Searching among crystals that contain scandium for a prescribed density of states near the Fermi level

Among 8 crystals that contain scandium, the aim is a density of states near the Fermi level of 0.86 states/eV per atom (tolerance 0.02 states/eV per atom). Candidates are calculated one by one using PBEsol in VASP 6.6.1. Below, each candidate is given with its volume per atom from prior calculations.

| candidate | structure | volume per atom (Å³) |
|---|---|---|
| Sc2GaC | P6_3/mmc | 16.84 |
| ScZrN2 | R-3m | 11.49 |
| ScTiGa2 | Pmm2 | 17.74 |
| ScPd | CsCl type | 17.43 |
| La2ScRuO6 | Fm-3m | 12.48 |
| ScZn2Ge | P4/mmm | 15.98 |
| ScTaInC | P-6m2 | 16.30 |
| Sc2AlSi2 | Immm | 17.20 |

Guided by earlier results for crystals that contain scandium, in which the density of states near the Fermi level is mostly higher where the volume per atom is larger, the search proceeds accordingly.

The search begins with La2ScRuO6. Its calculated density of states near the Fermi level is 0.36 states/eV per atom. This is too low, so a crystal with a larger volume per atom follows: ScPd, with 17.43 Å³. It gives 0.67 states/eV per atom. Too low: the next candidate needs a larger volume per atom. ScTiGa2, at 17.74 Å³, yields 1.11 states/eV per atom. No remaining candidate has a volume per atom in the expected range of 17.43 Å³ to 17.74 Å³, a range that follows from the results and the search rule together. The search therefore stops after three runs. The closest result is 0.67 states/eV per atom, for ScPd.